Identifying a crystal with a chosen bulk modulus among crystals of space group Pm-3m that contain nitrogen

This search targets a bulk modulus of 246 GPa, within 7 GPa, among 9 crystals of space group Pm-3m that contain nitrogen. Each candidate is calculated separately with PBE in SIESTA.

The table lists the volume per atom for every candidate, taken from previous calculations.

| candidate | volume per atom (Å³) |
|---|---|
| Sc3SnN | 17.849 |
| La3AlN | 26.919 |
| Sc3TiN4 | 10.959 |
| ScIn3N4 | 12.925 |
| Hf4C3N | 12.399 |
| Hf4CN3 | 11.992 |
| Mg3GaN | 16.238 |
| Sc3InN4 | 12.029 |
| Ta4N | 15.845 |

Guided by earlier results for crystals of space group Pm-3m that contain nitrogen, in which the bulk modulus is mostly lower where the volume per atom is larger, the search proceeds accordingly.

We start with Mg3GaN, which gives 72 GPa.

Too low: the next candidate needs a smaller volume per atom. Hf4CN3, at 11.992 Å³, yields 262 GPa.

A straight line through the last two results puts the target at a volume per atom of about 12.350 Å³. Of the remaining candidates, Hf4C3N comes nearest (12.399 Å³) and gives 249 GPa.

Hf4C3N meets the target with 249 GPa, after three runs.